Which of the crystals that contain niobium has the wanted mean nearest-neighbour distance

Which of 11 crystals that contain niobium reaches a mean nearest-neighbour distance of 2.147 Å, within 0.030 Å? PBEsol calculations in Quantum ESPRESSO 7.5 test one candidate at a time.

The mean atomic mass of each candidate is already known:

```
candidate  structure  mean atomic mass (u)
Nb2Co7          C2/m                 66.48
NbAlMo2       P4/mmm                 77.95
TaNbP2         P-6m2                 83.95
NbAs2           C2/m                 80.92
Nb3P2C         P-3m1                 58.78
Nb7MoN8         P2/m                 53.65
Ti2NbVSi8       Amm2                 38.69
KSrNbPO6       F-43m                 34.66
NbVMo           I4mm                 79.93
HfNbMoN3        Imm2                 68.23
TaNb2VO10        P-4                 41.26
```

Among crystals that contain niobium, those whose mean atomic mass is higher have mostly shown a larger mean nearest-neighbour distance in earlier results. The search uses this as a guide.

The first candidate, NbAs2, gives 2.600 Å. The result is too high. Next comes Nb7MoN8, whose mean atomic mass is lower (53.65 u). It gives 2.159 Å. With this result the search has found its crystal, after two runs.